This entry seeks the pressure at which Mo (bcc) has a volume per atom of 15.020 Å³. A deviation of 0.020 Å³ is accepted. The runs use PBEsol in Quantum ESPRESSO. Each run must use one of the settings 0, 2.5, 5 and 7.5 GPa.

A first calculation at 0 GPa yields 15.286 Å³.

The value so far is too high. It is known that pressure lowers the volume per atom. The next setting is chosen on the side this points to. That setting is 2.5 GPa. It gives 15.153 Å³.

The last two runs define a straight line. It meets the target at about 5.0 GPa. At 5 GPa, the nearest setting, the value is 15.027 Å³.

This is close enough to the target. No further runs are needed.